Wanted is the biaxial strain in the (0001) plane at which the volume per atom of Zr2Hf2C3N (R-3m) comes to 12.470 Å³, give or take 0.020 Å³. The answer comes from calculations with PBEsol in VASP 6.6.1. Results can be obtained at -1, -0.5, 0, +0.5 and +1 % only.

The first run is at 0 % and gives 12.290 Å³. So far the value is too low. It is known that stretching a crystal usually gives it more volume. This points to +0.5 % as the next setting. The result is 12.380 Å³.

Joined by a straight line, the last two runs reach the target at about +1.00 %. So the next run is at +1 %, the nearest setting available. It gives 12.470 Å³. The result is close enough to the target. No further runs are needed.

The table lists each run described above, in order.

```
strain (%)  volume per atom (Å³)
0                         12.290
0.5                       12.380
1                         12.470
```